### Pressure as a control parameter for the mean nearest-neighbour distance of Ba3WS6 (Fm-3m)

Calculations at the PBEsol level with VASP 6.6.1 were used to find the pressure for which the mean nearest-neighbour distance of Ba3WS6 (Fm-3m) equals 2.618 Å to within 0.002 Å. No runs are possible at settings other than 0, 1.5, 3 and 4.5 GPa.

A value of 2.666 Å resulted from the initial run at 0 GPa. The value obtained so far was too high. Since pressure usually brings the atoms closer together, the search moved to 3 GPa, which gave 2.632 Å.

The target is reached at about 4.2 GPa according to a straight line through the last two results. At 4.5 GPa, the closest available setting, 2.617 Å was found. With this value, the target is reproduced within the tolerance, and the search was terminated.